At which biaxial strain in the (100) plane does MgZn3Cd2O6 (Cm) have a volume per atom of 13.79 Å³, to within 0.02 Å³? We address this with SevenNet-l3i5 calculations in SevenNet 0.13.0. The set of possible settings was limited to -2, -1, 0, +1 and +2 %.

Run one is at +2 %, with a result of 14.00 Å³. The value obtained so far is too high. Since stretching a crystal usually gives it more volume, the search moves to +1 %. This run gives 13.89 Å³. By a linear estimate, the target lies at roughly +0.1 %. The run is made at 0 %, the nearest available setting. It returns 13.78 Å³. The result is within the tolerance. No further runs are needed.

The table below lists all runs described above, in the order in which they were made.

```json
[
  {"strain (%)": 2, "volume per atom (Å³)": 14.00},
  {"strain (%)": 1, "volume per atom (Å³)": 13.89},
  {"strain (%)": 0, "volume per atom (Å³)": 13.78}
]
```